Among 8 crystals of space group P-6m2 that contain chlorine, we look for one with an elastic constant C12 of 8 GPa ± 1 GPa. Candidates are calculated one by one with PBE in VASP 6.6.1. Earlier calculations give the formation energy of each candidate:

```
candidate   formation energy (eV/atom)
Cs3Br2Cl                        -1.886
Cs3BrCl2                        -1.925
Ti2NCl                          -1.033
Tl3BrCl2                        -0.988
Tl3Br2Cl                        -0.959
Rb3BrCl2                        -1.892
CsBa2AsCl2                      -1.715
In3BrCl2                        -0.781
```

Since earlier results for crystals of space group P-6m2 that contain chlorine mostly pair a higher formation energy with a higher elastic constant C12, the search is guided by the formation energy. For Rb3BrCl2, the first candidate, the elastic constant C12 is 10 GPa. Since the value is too high, the next candidate has a lower formation energy: Cs3BrCl2, with -1.925 eV/atom. Result: 9 GPa. With this result the target 8 GPa is met, and this crystal is the answer.